Which of 14 crystals of three elements has a maximum zone-centre phonon frequency without LO shift of 219.6 cm⁻¹, within 20.0 cm⁻¹? We calculate the maximum zone-centre phonon frequency without LO shift with SevenNet-0 in SevenNet, one candidate at a time.

Earlier calculations provide the volume per atom of all candidates, listed here.

```
candidate          volume per atom (Å³)
HfTa5C6 (C2/m)                     11.4
MgGeO3 (Pnma)                       9.6
Na3BrCl2 (I4/mmm)                  24.6
MnFe2Ni5 (Pmmm)                    11.2
TiMoC (I-4m2)                      12.8
ZnSnO2 (P3m1)                      16.2
GeSnN2 (P2_1/c)                    16.7
In3Sb2P (I-4m2)                    33.0
Hf2SiC (Imm2)                      14.7
TaNbW4 (F-43m)                     17.5
Hf4WC5 (R-3m)                      12.1
Co3Pt4Sn4 (P3m1)                   16.8
Zr3CN2 (P-3m1)                     12.6
CoCuMo2 (P4/mmm)                   13.1
```

Earlier results for crystals of three elements show that those with a larger volume per atom mostly have a lower maximum zone-centre phonon frequency without LO shift, and we use this to guide the choice.

1. Hf4WC5 is the first candidate. Its result is 648.2 cm⁻¹.
2. The result is too high. Going to a larger volume per atom leads us to TaNbW4 (volume per atom 17.5 Å³), with a result of 223.5 cm⁻¹.

This crystal meets the target within the tolerance, and no further candidates need to be checked.